For Fe2CoPd (P4/mmm), the biaxial strain in the (001) plane is adjusted until the Fermi velocity comes to 3.32 ×10⁵ m/s, within 0.02 ×10⁵ m/s. The Fermi velocity is calculated with PBE in the unnamed code. Runs are available only at -4.5, -3, -1.5 and 0 %.

The search starts at 0 %. The result is 3.48 ×10⁵ m/s. The starting setting was the most extreme one available. Its value exceeded the target. Settings on the far side do not exist, so the search moved the other way. With -3 %, the value is 3.12 ×10⁵ m/s.

From a straight line through the last two runs, the target lies at about -1.3 %. At -1.5 %, the nearest setting, the result is 3.33 ×10⁵ m/s. This is within the tolerance of the target, so the search stops.